HfTiO4 (C2/m): finding the strain along [010] under uniaxial stress that gives the wanted band gap

This report tracks a search: we vary the strain along [010] under uniaxial stress for HfTiO4 (C2/m) until its band gap reaches 2.93 eV within 0.01 eV, calculating with PBEsol in Quantum ESPRESSO. We restrict the search to -3, -1.5, 0, +1.5 and +3 %, since the setup allows runs at these settings only.

Our first run uses 0 % and returns 2.76 eV. Since the value is too low and one point gives no direction, we make a second run at -3 %. It yields 2.93 eV. That meets the tolerance, and the search for 2.93 eV ends here.